Runs with PET-OMat-S in UPET search for the share of Nb replaced by Ta that brings the volume per atom of Nb4AsP3 (Cm) to 16.456 Å³, within 0.010 Å³. Runs are possible only at 0, 25, 50, 75 and 100 %.

Starting at 0 % yields 16.592 Å³. Already at an end of the range, the first run gave a value that is too high. That leaves settings on one side only. Next is 50 %, which gives 16.451 Å³. Close enough to 16.456 Å³. The search stops after two runs.